Of 11 crystals that contain niobium, we looked for one with a density of states near the Fermi level of 0.77 states/eV per atom to within 0.02 states/eV per atom, calculating the density of states near the Fermi level with PBEsol in VASP 6.6.1 for one candidate at a time. Each candidate's mean nearest-neighbour distance, taken from earlier calculations, is given in the table.

```
candidate	mean nearest-neighbour distance (Å)
NbPS (Immm)	2.4483
Nb2CrCN2 (Imm2)	2.1043
NbAl2Co (I-4m2)	2.6915
Sr2ZrNbO6 (I4/m)	2.1428
Ti2NbC3 (P-3m1)	2.1683
MgNb3 (Fm-3m)	2.8523
Ba2NbSiS6 (P-3m1)	2.5260
Nb2VWC4 (Pmm2)	2.1867
TiNbS4 (Cmmm)	2.3776
NbV2WSi4 (Pmm2)	2.5461
Hf2NbW2N5 (Cm)	2.1568
```

We relied on a trend seen earlier for crystals that contain niobium, where those with a larger mean nearest-neighbour distance mostly also had a higher density of states near the Fermi level. We started with NbV2WSi4, which gave 0.57 states/eV per atom. To bring the value up, we picked NbAl2Co, with a larger mean nearest-neighbour distance of 2.6915 Å, and obtained 0.77 states/eV per atom. This was the crystal the search had been looking for, found after two runs.